# Finding a wanted defect formation energy among point defects in crystals that contain oxygen

Which of 14 point defects in crystals that contain oxygen has a defect formation energy of 2.704 eV, within 0.600 eV? You calculate the defect formation energy for one candidate at a time with MACE-MPA-0 in MACE 0.3.16. Earlier calculations give the outward shift of the neighbours for every candidate. We collect these values in the following table.

```
candidate   crystal structure                                             defect  mean outward shift of neighbours (Å)
Na2NbSbO6                  R3                Sb-on-Nb antisite, cell of 40 atoms                                  0.00
MgZnO2                   R-3m                Zn-on-Mg antisite, cell of 28 atoms                                  0.03
Hf3TiO8                 I-42m          O vacancy (3-fold site), cell of 23 atoms                                  0.14
Sr4SnO6                  R-3c         Sr vacancy (6-fold site), cell of 43 atoms                                  0.13
HfGeSn2O8                Cmm2          O vacancy (site 1 of 4), cell of 23 atoms                                 −0.18
Ba2CuHgO4              P4/mmm                Cu-on-Hg antisite, cell of 32 atoms                                 −0.22
BaSr2Ti3O9               Cmmm          O vacancy (site 2 of 4), cell of 29 atoms                                  0.09
HfSiGeSnO8              I-4m2          O vacancy (2-fold site), cell of 23 atoms                                 −0.19
Ga2CdO4                spinel                       Ga vacancy, cell of 27 atoms                                  0.26
Zn2SiO4                 I-42d                       Si vacancy, cell of 27 atoms                                  0.16
Zr2HfTiO8                 I-4  Hf-on-Zr antisite (4-fold site), cell of 24 atoms                                 −0.03
Sr3PbO                  Pm-3m                       Pb vacancy, cell of 39 atoms                                  0.09
HfTiO4               P2_12_12                       Ti vacancy, cell of 23 atoms                                  0.24
Be2Al3GaO8                 Pm          O vacancy (site 5 of 8), cell of 41 atoms                                  0.13
```

Past results for point defects in crystals that contain oxygen guide the search. In these crystals a larger outward shift of the neighbours mostly means a higher defect formation energy. You start with the Ga vacancy in Ga2CdO4, which gives 8.716 eV. Too high, so you choose the Zn-on-Mg antisite in MgZnO2, whose outward shift of the neighbours is smaller at 0.03 Å. The calculation gives 2.799 eV. The value is close enough to 2.704 eV, so this crystal is the answer.